This study addressed the share of Hf replaced by Zr required for a density of states near the Fermi level of 0.51 states/eV per atom in Hf3N2 (R-3m), within 0.01 states/eV per atom. The density of states near the Fermi level was calculated with PBE using CP2K. The calculations were carried out on structures relaxed with r2SCAN. Only the settings 0, 16.7, 66.7, 83.3 and 100 % were available for the calculations.

At 0 %, the initial run resulted in 0.34 states/eV per atom. Since the opening run at an outermost setting fell short of the target, the search continued on the one remaining side, with 16.7 %, which yielded 0.37 states/eV per atom.

A linear estimate based on the last two runs gave about 95 %, and the next calculation was made at the nearest setting, 100 %. It gave 0.51 states/eV per atom. The run at 100 % gave 0.51 states/eV per atom, which met the target of 0.51 states/eV per atom, after three runs in total.

For reference, the complete set of runs is tabulated below in the order of execution.

```
share replaced (%),DOS within 0.4 eV of the Fermi level (states/eV per atom)
0,0.34
16.7,0.37
100,0.51
```